**Which pressure gives the wanted minimum optical phonon frequency for Al2Pt (antifluorite)**

For Al2Pt (antifluorite), I need the pressure that brings the minimum optical phonon frequency to 244 cm⁻¹, within 1 cm⁻¹. The runs use PBEsol in the unnamed plane-wave code. The available settings are 0, 1.5, 3 and 4.5 GPa, and nothing in between.

I begin with 0 GPa and get 238 cm⁻¹. I started at one end of the available settings and the value was too low. Every remaining setting lies on one side. With 3 GPa the value is 249 cm⁻¹. The last two points, joined by a straight line, put the target near 1.6 GPa. Closest available: 1.5 GPa. It gives 244 cm⁻¹. That is within the tolerance, so I stop here.